At which thickness of a film with (101) faces does the electron affinity of BeO (P4_2/mnm) reach 1.676 eV, within 0.010 eV? I answer this question with PBEsol calculations in the unnamed plane-wave code. I can only run the calculation at the following settings: 4.6, 7, 9.3 and 11.6 Å.

I start with a run at 4.6 Å and obtain 1.871 eV. Since I began at an extreme setting and the value was too high, every remaining candidate lies on one side of it. I therefore move to 7 Å and obtain 1.750 eV. I am moving the right way but have not arrived yet. The next run, at 9.3 Å, gives 1.675 eV. That is close enough to the target of 1.676 eV, and I stop after three runs.